The task is to identify which of 8 sheets that contain mercury reaches an electron affinity of 3.682 eV within 0.060 eV. Calculations with r2SCAN in VASP treat one candidate at a time. The geometries had been optimized with PBE prior to the calculations reported here.

The following table reports the band gap of each candidate from earlier calculations.

```
candidate   band gap (eV)
CaHgH4O4             2.29
Zn2CdHgCl8           3.12
HgSnCl4              2.12
HgSnBr6              2.25
Hg2Br3Cl             3.30
Hg2MoO4              2.64
CrHg2O4              2.05
Hg2WO4               2.93
```

For sheets that contain mercury, earlier results indicate that the band gap and the electron affinity mostly move in opposite directions: a larger band gap tends to accompany a smaller value of electron affinity. The choice of candidates follows this.

Starting with HgSnBr6, the electron affinity is found to be 5.175 eV. This result is too high, so the next candidate has a larger band gap: Hg2WO4, with 2.93 eV. It gives 3.659 eV. This crystal fulfils the condition, which concludes the search.